# Finding the pressure that gives YSc2N3 (Immm) the wanted lattice parameter b

The aim is to find the pressure at which YSc2N3 (Immm) has a lattice parameter b of 4.611 Å, to within 0.003 Å. Each run uses PBE in Quantum ESPRESSO. No setting other than 0, 2, 4, 6 and 8 GPa is available for a run.

At 0 GPa, the starting point, the result is 4.673 Å.
It is established that pressure usually shortens the lattice parameters. With the value so far too high, the search continues at 4 GPa. The result is 4.640 Å.
A linear estimate from the last two results puts the target near 7.5 GPa. The closest setting available, 8 GPa, gives 4.609 Å.
This is within the tolerance, and the search ends.